### Finding the share of S replaced by Se that gives CaS (rock salt) a chosen band gap

What share of S replaced by Se brings the band gap of CaS (rock salt) to 3.246 eV? We accept anything within 0.020 eV and find it with HSE06@PBE calculations in GPAW. These calculations use structures that were relaxed with a different method, PBEsol. Keep in mind that runs are possible only at 0, 25, 50, 75 and 100 %, and at no other setting.

The first run is at 0 %, and it gives 3.495 eV.

Starting at the edge of the available settings gave a value above what we want. Nothing lies past that edge, so the search can only continue inward, with 25 %. That run gives 3.374 eV.

The linear estimate from the last two runs is about 51 %. We take 50 %, the nearest setting we have, which gives 3.249 eV.

That is within the tolerance, and the search stops after three runs.